Matching a wanted longitudinal speed of sound within a set of crystals that contain tin

We look for a longitudinal speed of sound of 2.965 km/s, within 0.100 km/s, among 11 crystals that contain tin. Each candidate is calculated separately. The method is SevenNet-0, the program SevenNet.

The known values of the mean atomic mass are these:

```
candidate           mean atomic mass (u)
SiGeSn2O8 (P1)                     38.84
HfSnO4 (Cmmm)                      60.20
SnSiO4 (I-4)                       35.13
CdSn2Te2Se (P3m1)                 114.00
CuAgHgSnSe4 (Aem2)                100.83
Zn2GeSnAs4 (I-4)                   77.72
TiSnPb2O6 (Fm-3m)                  67.70
CdSn2Pb3Te6 (Cmmm)                144.75
Sn4TeSeS2 (P2/m)                   93.19
VSn3TeS7 (R3m)                     63.26
BaGa4Sn (P3m1)                     89.16
```

Earlier results for crystals that contain tin show a pattern. Those with a higher mean atomic mass mostly have a lower longitudinal speed of sound. We use this to choose the next candidate.

1. First we calculate Zn2GeSnAs4. Its longitudinal speed of sound is 3.726 km/s.
2. Too high. We need a higher mean atomic mass, so we take CuAgHgSnSe4 (100.83 u). It gives 2.994 km/s.

So this is the crystal we were looking for.